For Ge3Te2Se (C2/m), the question is which pressure brings the change in volume per atom to -1.7 %, within 0.2 %. Runs with r2SCAN in GPAW settle it. Calculations are available only at the following settings: 1, 2, 3 and 4 GPa.

At 2 GPa, the starting point, the result is -3.2 %. Too low, then. To learn which way the value moves, a second run is made at 1 GPa, yielding -1.7 %. With this result inside the tolerance, the search is complete. It took two runs.